# Finding a crystal with a chosen maximum zone-centre phonon frequency without LO shift among crystals of space group I4/mmm

The task is to find, among 11 crystals of space group I4/mmm, one with a maximum zone-centre phonon frequency without LO shift of 183.5 cm⁻¹ (within 9.0 cm⁻¹). Candidates are calculated one by one using PET-OMat-S in UPET. Here is the volume per atom of each candidate, from earlier calculations.

| candidate | volume per atom (Å³) |
|---|---|
| VSi2 | 12.9 |
| LaMnBiAs | 25.1 |
| Ba3Sn2O7 | 16.1 |
| GdV2Ge2 | 17.7 |
| AlSn2 | 24.3 |
| CoNi2Ge6 | 15.4 |
| ThRu2Si2 | 17.4 |
| Pt3W | 15.5 |
| Sn4PbSe5 | 28.3 |
| TaNiSi2 | 13.6 |
| NbSi2 | 14.9 |

Among crystals of space group I4/mmm, a larger volume per atom has mostly gone with a lower maximum zone-centre phonon frequency without LO shift in earlier results. That guides the choice here.

1. For CoNi2Ge6, the first candidate, the calculation gives 243.4 cm⁻¹.
2. That is too high, so next is a crystal with a larger volume per atom. This is GdV2Ge2, at 17.7 Å³, and it gives 288.8 cm⁻¹.
3. The rule of thumb fails for GdV2Ge2, whose result moved away from the target. The volume per atom is clearly not the whole story. Since the result is too high, we turn to AlSn2, which has a larger volume per atom (24.3 Å³). It gives 188.0 cm⁻¹.

That matches 183.5 cm⁻¹ within the tolerance, so this is our crystal.